A step-by-step screen of crystals that contain palladium for a wanted elastic constant C11

In this example we have 9 crystals that contain palladium and want to find one whose elastic constant C11 is 286.9 GPa, within 2.0 GPa. The elastic constant C11 is calculated for one candidate at a time, using MEAM in LAMMPS. The table below lists the mean nearest-neighbour distance of all candidates, taken from calculations done earlier.

\begin{tabular}{lrr}
\hline
candidate & structure & mean nearest-neighbour distance (Å) \\
\hline
Ni2Pd & P-3m1 & 2.546 \\
FePd & R-3m & 2.661 \\
Ni6Pd & R-3 & 2.499 \\
Ni3Pd2 & I4/mmm & 2.548 \\
Co4Pd & I4/mmm & 2.517 \\
Pd4Mo & I4/m & 2.749 \\
Co3Pd2 & R-3m & 2.559 \\
Ni3Pd4 & R-3m & 2.595 \\
Ni4Pd & R-3m & 2.509 \\
\hline
\end{tabular}

Earlier work on crystals that contain palladium shows a trend that helps here, since a larger mean nearest-neighbour distance tends to come with a lower elastic constant C11. Following this trend, we can pick the next candidate more sensibly.

To get started, we calculate Ni4Pd and obtain 320.6 GPa.

The result is too high. Following our rule, we turn to Ni3Pd4, which has a larger mean nearest-neighbour distance of 2.595 Å, and obtain 296.1 GPa.

To bring the value down toward the target, we pick a crystal with a larger mean nearest-neighbour distance, namely FePd (R-3m) with 2.661 Å. It yields 292.8 GPa.

Since the result is too high, the next candidate should have a larger mean nearest-neighbour distance. Pd4Mo, at 2.749 Å, gives 280.5 GPa.

At this point the search has come to an end without a match. Judging from the results so far and the rule that guided the search, the crystal we are looking for should have a mean nearest-neighbour distance between 2.661 Å and 2.749 Å. However, none of the candidates we have not yet tried falls in that range, so there is nothing left to test. The closest result we obtained was that of FePd (R-3m), at 292.8 GPa, after four runs in total.